Adjustment of biaxial strain in the (001) plane to obtain a prescribed strain normal to the plane for Co2Pt4Ge3 (Amm2)

For Co2Pt4Ge3 (Amm2), the biaxial strain in the (001) plane is varied until the strain normal to the plane comes within 0.1 % of -1.4 %, with each setting calculated in VASP at the PBE level. No setting other than -1, -0.5, +0.5 and +1 % can be used in a run.

The first run is made at +0.5 % and gives -0.7 %. Because a crystal that is stretched in a plane usually gets thinner across it and the current value is too high, +1 % is chosen for the next run. It yields -1.4 %. This result is accepted as within the tolerance, and the search is concluded.